This section asks one question. What share of Sn replaced by Ti gives SnO2 (rutile) a volume per atom of 11.390 Å³, within 0.090 Å³? Runs with MACE-MPA-0+D3(BJ) in MACE settle it. Only the settings 0, 25, 50, 75 and 100 % are available for runs.

First, a run at 25 %. It gives 11.894 Å³.

The result exceeds the target. We need a second point to find the direction. At 75 % we get 10.968 Å³.

A straight line through the last two runs reaches the target at about 52 %. The nearest available setting is 50 %. It gives 11.441 Å³.

This is within the tolerance, and the search ends.